### Matching a wanted transverse speed of sound within crystals of space group R-3m

Target: transverse speed of sound of 3.8 km/s ± 0.1 km/s among 16 crystals of space group R-3m. Candidates are calculated one by one with PBEsol in the unnamed plane-wave code.

The table lists the volume per atom of each candidate, taken from earlier calculations.

| candidate | volume per atom (Å³) |
|---|---|
| Cu3AgO2 | 13.751 |
| Mg2SeS | 18.788 |
| Ge5SnN8 | 10.508 |
| Ni3Sn2P2 | 15.139 |
| LiInTe2 | 26.253 |
| ScVN2 | 9.552 |
| Sr3P2O8 | 12.617 |
| Mg2Ni3N | 11.386 |
| SrSi2 | 24.251 |
| CuPdO2 | 10.919 |
| Mg2Ni3B | 11.427 |
| Y4InAgHg2 | 24.516 |
| VMoC2 | 9.453 |
| MgIn | 22.964 |
| YHf2B6 | 10.360 |
| TiNiSi4 | 14.443 |

In earlier results for crystals of space group R-3m, volume per atom and transverse speed of sound mostly move in opposite directions: a larger volume per atom goes with a lower transverse speed of sound. The next candidate is chosen on that basis.

MgIn is calculated first and gives 2.0 km/s. Below target. Next is Ni3Sn2P2, with a smaller volume per atom of 15.139 Å³: 2.4 km/s. To bring the value up, VMoC2 is chosen for its smaller volume per atom (9.453 Å³). Result: 5.2 km/s. Drawing a straight line through the last two results gives about 12.296 Å³ for the volume per atom. Of those left, Sr3P2O8 (12.617 Å³) is nearest: 3.2 km/s. Linear estimate: target near volume per atom 11.668 Å³. Mg2Ni3B, at 11.427 Å³, is closest among those left and gives 3.8 km/s. That is within the tolerance around the target of 3.8 km/s, so this crystal is the answer. The search took five runs.